Aim of this experiment: find, among 11 films that contain oxygen, one with an electron affinity of 4.44 eV (tolerance 0.09 eV). Method: PBE0@PBE in GPAW, one candidate after the other. Before these calculations, all structures were relaxed with LDA. Previous calculations provide the band gap of all candidates, and we summarise them in the table that follows.

| candidate | crystal structure | film | band gap (eV) |
|---|---|---|---|
| AlGaO3(001) | C2/m | 11.0 Å | 4.18 |
| Mg2ZnCdO4(11-20) | P3m1 | 8.2 Å | 3.89 |
| SnSiO4(010) | Cmmm | 9.6 Å | 4.03 |
| Ge3S2O4(101) | – | 7 Å, S at the surface | 2.63 |
| Bi2SeO2(101) | I4/mmm | 11.0 Å | 2.81 |
| NaNbO3(11-20) | R3c | 10.8 Å | 5.20 |
| ZnO(100) | P4_2/mnm | 5.6 Å | 4.05 |
| YTaO4(010) | P2/c | 16.1 Å | 6.90 |
| Mg3ZnO4(11-20) | P3m1 | 6.4 Å | 4.93 |
| HfGeO4(100) | Cmmm | 6.5 Å | 4.34 |
| HfO2(100) | P4_2/nmc | 3.5 Å | 6.39 |

Previous results for films that contain oxygen suggest a rule we can use here: a larger band gap mostly comes with a smaller electron affinity. We pick candidates accordingly.

For NaNbO3(11-20), the first candidate, the electron affinity is 2.90 eV.

The value falls short of the target. A candidate with a smaller band gap is SnSiO4(010) (4.03 eV), and its result is 4.61 eV.

Joining the two latest results by a straight line, we expect the target near a band gap of 4.15 eV. We take AlGaO3(001), whose band gap of 4.18 eV is nearest, and obtain 4.38 eV.

Hence this crystal is the one we set out to find, and the search ends.